We calculate the maximum zone-centre phonon frequency without LO shift of 14 crystals that contain tin one by one with PET-MAD-S 1.6 in UPET until one reaches 768 cm⁻¹ within 30 cm⁻¹. For each candidate, the volume per atom is already known from earlier calculations:

```json
[
  {"candidate": "AuSn2Pb2", "structure": "Aea2", "volume per atom (Å³)": 27.801},
  {"candidate": "Ru4SiSn3", "structure": "R3", "volume per atom (Å³)": 16.275},
  {"candidate": "ZrSi8SnC10", "structure": "R3m", "volume per atom (Å³)": 11.492},
  {"candidate": "Sn2SN", "structure": "P4/mmm", "volume per atom (Å³)": 19.119},
  {"candidate": "SnPb2TeSe2", "structure": "I4/mmm", "volume per atom (Å³)": 30.569},
  {"candidate": "InAu3Sn4", "structure": "P-3m1", "volume per atom (Å³)": 24.571},
  {"candidate": "HfSiSnC", "structure": "P3m1", "volume per atom (Å³)": 18.875},
  {"candidate": "Si7Sn", "structure": "R3", "volume per atom (Å³)": 19.757},
  {"candidate": "LaSn3", "structure": "Cu3Au type", "volume per atom (Å³)": 27.172},
  {"candidate": "Si2GeSnC2", "structure": "I-4m2", "volume per atom (Å³)": 15.275},
  {"candidate": "SnS2", "structure": "Pa-3", "volume per atom (Å³)": 21.216},
  {"candidate": "In7Sn", "structure": "P-6m2", "volume per atom (Å³)": 26.203},
  {"candidate": "TiSn3O8", "structure": "Immm", "volume per atom (Å³)": 11.683},
  {"candidate": "GeSn", "structure": "zinc blende", "volume per atom (Å³)": 29.077}
]
```

The choice follows a trend from earlier results for crystals that contain tin: where the volume per atom is larger, the maximum zone-centre phonon frequency without LO shift is mostly lower.

We calculate Si2GeSnC2 first and obtain 671 cm⁻¹.

We continue with TiSn3O8, whose volume per atom is smaller at 11.683 Å³, because the last result is too low. This yields 769 cm⁻¹.

The calculation for TiSn3O8 gives 769 cm⁻¹, which meets the target. The search takes two runs.